Among 11 crystals of space group Pm that contain oxygen, a crystal is sought whose density equals 6.0 g/cm³, within 0.1 g/cm³. Each candidate is calculated in turn with PBEsol in VASP.

The table below gives the mean atomic mass of each candidate, which is available in advance.

```
candidate      mean atomic mass (u)
NaLiHf4Bi2O12                  67.7
Li4H8Br3ClO4                   18.7
K2TaNbO6                       44.8
Na2TaNbO6                      41.6
Rb2TaNbO6                      54.1
Nb2SnPb3O9                     71.3
Mg3Zn4CdO8                     35.9
LiAgH2O2                       24.8
Mg2CdCoO4                      35.5
MgZn3Cd4O8                     49.9
ZrHfGeSnO8                     49.1
```

For crystals of space group Pm that contain oxygen, earlier results indicate that the density is mostly higher where the mean atomic mass is higher. This trend guides the choice. The first candidate is Li4H8Br3ClO4, with a calculated density of 2.6 g/cm³. Because the last result is too low, MgZn3Cd4O8 is chosen next for its higher mean atomic mass, 49.9 u. It yields 6.0 g/cm³. Since its value falls within the tolerance, this crystal is the one sought.